The aim is to find, among 13 crystals of two elements, one with a Debye temperature of 349.6 K within 10.0 K. Candidates are calculated one after the other with GFN1-xTB in tblite 0.8.0.

The table below gives the known mean atomic mass of every candidate.

| candidate | structure | mean atomic mass (u) |
|---|---|---|
| Si4Sn | C2/m | 46.2 |
| Ge7Sn3 | Imm2 | 86.5 |
| Si9Sn | I-4 | 37.1 |
| ZrSe2 | Pa-3 | 83.1 |
| RuO2 | Pa-3 | 44.4 |
| Si3Sn7 | R3m | 91.5 |
| AlAs | wurtzite | 51.0 |
| SiC | Imm2 | 20.0 |
| Si2Sn | I-4m2 | 58.3 |
| InP | NiAs type | 72.9 |
| Ge4Sn | I-4m2 | 81.8 |
| Si9Sn | R3m | 37.1 |
| InP | R-3m | 72.9 |

Earlier results for crystals of two elements show that those with a higher mean atomic mass mostly have a lower Debye temperature. This trend guides the choice of candidates. The first candidate is InP (R-3m), with a Debye temperature of 237.3 K. The result falls short of the target. The next candidate therefore has a lower mean atomic mass: Si2Sn (58.3 u), which gives 315.1 K. Joining the last two results by a straight line gives about 51.8 u as the mean atomic mass for the target. AlAs (wurtzite), with 51.0 u, is nearest among those left and gives 316.9 K. The value is too low, so we turn to Si4Sn, whose mean atomic mass is lower at 46.2 u. Its result is 393.3 K. For the target of 349.6 K, the computed values and the search rule place the required mean atomic mass between 46.2 u and 51.0 u. No remaining candidate has mean atomic mass in this range, so the search was stopped after four runs. The nearest value obtained was 316.9 K, for AlAs (wurtzite).